Calculations at the PBE level in the unnamed plane-wave code are used here to find at which uniaxial strain along z the pressure of Cu2ZnSnS4 (I-4) equals -1.4 GPa, within 0.1 GPa. We can run the calculations at +0.75, +1.5, +2.25 and +3 %, and at no other settings.

A first run at +1.5 % comes out at -1.0 GPa. So far the result is too high. It is known that stretching a crystal lowers the pressure in it. Following this, the search moves to +3 % and obtains -1.9 GPa.

From the last two runs, a straight line puts the target at about +2.17 %. Closest to that is +2.25 %, with a result of -1.4 GPa. Being within the tolerance, this result concludes the search.